### Target lattice parameter a of Be2PtRu (P4/mmm) and the corresponding pressure

A lattice parameter a of 2.754 Å, within 0.001 Å, was sought for Be2PtRu (P4/mmm) by varying the pressure. All runs were performed with r2SCAN+rVV10 in the unnamed code. Results can be obtained at 0, 2, 4, 6 and 8 GPa, and at no other settings.

At 0 GPa, the first calculation yielded 2.776 Å. The result up to this point was too high. This, together with the fact that pressure usually shortens the lattice parameters, led to 2 GPa being calculated next, and 2.768 Å was obtained. A linear estimate from the last two runs places the target near 5.5 GPa. The run was made at 6 GPa, the closest setting available, and gave 2.754 Å. The value agrees with the target of 2.754 Å within the tolerance, and the search was therefore stopped after three runs.